This search looks for the biaxial strain in the (111) plane at which the volume per atom of SiSn (zinc blende) comes to 27.04 Å³, within 0.06 Å³. Each run uses SCAN0 in VASP 6.6.1. Only the values -0.75, 0, +0.75 and +1.5 % can be sampled in the calculations.

The starting point is 0 %. It gives 26.58 Å³. The value is too low at this point. We moved to +1.5 %, since stretching a crystal usually gives it more volume. The new value is 27.21 Å³. From a straight line through the last two points, the target lies at about +1.10 %. The run at +0.75 % gives 26.90 Å³. The results for +0.75 % and +1.5 % lie on either side of the target of 27.04 Å³. These settings are neighbours. Neither is within the tolerance, so no setting fits. The nearest result is 26.90 Å³, from +0.75 %. Between the two, a straight line reaches the target at about +1.09 %.